In this search, the setting that changes is the strain along [11-20] under uniaxial stress, and the goal is a volume per atom of 15.582 Å³ for InAuO2 (P6_3/mmc), within 0.020 Å³. All runs use PET-OMat-S in UPET 0.3.1. It helps to keep in mind that the calculations cover just -2.4, -1.2, 0, +1.2 and +2.4 %, and nothing beyond these settings.

At 0 %, the starting point, the result is 15.400 Å³. It is known that stretching a crystal usually gives it more volume. Because the result obtained so far is too low, the next run uses +1.2 %, and it yields 15.483 Å³.

Drawing a straight line through the two most recent results points to about +2.6 %. We take the closest setting, +2.4 %, and get 15.570 Å³. At +2.4 % the result is 15.570 Å³, which meets the target of 15.582 Å³. The search took three runs.

The following table gathers the runs from the account above, from first to last.

| strain (%) | volume per atom (Å³) |
|---|---|
| 0 | 15.400 |
| 1.2 | 15.483 |
| 2.4 | 15.570 |